## On the choice of biaxial strain in the (010) plane that gives Mg3B2O6 (Pnnm) a desired in-plane stress

The question here is at which biaxial strain in the (010) plane the in-plane stress of Mg3B2O6 (Pnnm) reaches -2.67 GPa, within 0.50 GPa, and calculations with PBEsol in VASP are used to answer it. The calculations, however, can be carried out only at the settings -1.5, -0.75, +0.75 and +1.5 %, and the answer must therefore be sought among these values.

Starting at +1.5 %, one obtains 4.54 GPa.

It is known that more stretching needs more tensile stress. With the current value too high, this fixes the side on which the search must continue, and the run with -0.75 % returned -2.47 GPa.

This lies within the tolerance, and the search ends here.